At which pressure does the minimum optical phonon frequency of CoSi2 (fluorite) come to 325.0 cm⁻¹, within 2.0 cm⁻¹? Calculations with SCAN in VASP are used to answer this. Calculations are available only at the following settings: 0, 3, 6 and 12 GPa.

At 12 GPa, the first run yields 368.1 cm⁻¹. With the first value too high at an end of the available range, all remaining settings lie on one side of it. Next comes 3 GPa, at which the result is 336.3 cm⁻¹. On a straight line through the two latest runs, the target falls at about -0.2 GPa. At 0 GPa, the nearest setting, the value is 324.0 cm⁻¹. That is close enough to 325.0 cm⁻¹, and no further runs are made. In total three runs were needed.

The following table gives each of these runs in turn, in the order in which they were carried out.

```
pressure (GPa)  min. optical phonon at Γ (cm⁻¹)
12                                        368.1
3                                         336.3
0                                         324.0
```